Our question is which of 16 crystals of space group Pm-3n has a density of 10.03 g/cm³, allowing a tolerance of 0.40 g/cm³. We calculate the density with r2SCAN in VASP 6.6.1, one candidate after another.

The table below gives the mean atomic mass of each candidate, a value we already know before the search begins.

| candidate | mean atomic mass (u) |
|---|---|
| BAs3 | 59 |
| Zr | 91 |
| HfAs3 | 101 |
| Sr | 88 |
| Ga | 70 |
| La | 139 |
| Ba | 137 |
| As | 75 |
| K | 39 |
| Ca3Ti | 42 |
| Rb | 85 |
| B | 11 |
| Ru | 101 |
| W | 184 |
| Ag | 108 |
| Al | 27 |

We can let earlier results guide the search. Among crystals of space group Pm-3n, those with a higher mean atomic mass have mostly also shown a higher density.

A first calculation for Ga gives 6.28 g/cm³.

That falls short of the target, so we move to a higher mean atomic mass and calculate Ag (108 u). The result is 10.04 g/cm³.

That is close enough to 10.03 g/cm³, which makes this crystal the one we wanted. We needed two runs to find it.